Thickness of a film with (110) faces required for a chosen work function in YCu (CsCl type)

The aim is to find the thickness of a film with (110) faces at which YCu (CsCl type) has a work function of 3.262 eV to within 0.005 eV, using PBEsol in VASP. The settings open to us are limited to 4.8, 7.3, 9.7 and 12.1 Å.

A first calculation at 4.8 Å yields 3.177 eV.

The opening run used the end setting and fell short. Only one side of the range is left to try, so the next run uses 9.7 Å, giving 3.261 eV.

That is within the tolerance of the target, so the search stops here.